We search 10 crystals that contain zinc for one with a minimum direct gap of 3.117 eV to within 0.100 eV. Candidates are calculated one after another using HSE06 in the unnamed code. Earlier calculations provide the mean nearest-neighbour distance for every candidate. These values are collected below.

| candidate | mean nearest-neighbour distance (Å) |
|---|---|
| ZnS (P3m1) | 2.35 |
| HgZnTe2 (P3m1) | 2.71 |
| TiZnCu2Se2S2 (Fmm2) | 2.33 |
| ZnCu2SnSe2S2 (Fmm2) | 2.37 |
| Zn5Te2Se3 (R3m) | 2.50 |
| ZnMoO4 (P2/c) | 1.84 |
| Zn4CdTeSe4 (R3m) | 2.51 |
| Mg2ZnC3N6 (C2/m) | 1.46 |
| Zn6SeS5 (P-62m) | 2.51 |
| Zn4CdTe4Se (Imm2) | 2.60 |

Earlier results for crystals that contain zinc show a tendency for the minimum direct gap to be smaller when the mean nearest-neighbour distance is larger. This is used to guide the selection.

For Mg2ZnC3N6, the first candidate, the minimum direct gap comes out as 4.645 eV. Since the result is too high, the next candidate should have a larger mean nearest-neighbour distance. We choose ZnMoO4, with 1.84 Å, and obtain 3.771 eV. Because this is too high, the search moves to TiZnCu2Se2S2, a crystal with a larger mean nearest-neighbour distance of 2.33 Å. Its result is 1.616 eV. The search ends here without a match for the target of 3.117 eV. The results obtained so far, read alongside the guiding rule, indicate that the wanted crystal should have a mean nearest-neighbour distance between 1.84 Å and 2.33 Å. No candidate that remains untried has a mean nearest-neighbour distance in this interval. Of the crystals computed, ZnMoO4 came closest, with a value of 3.771 eV.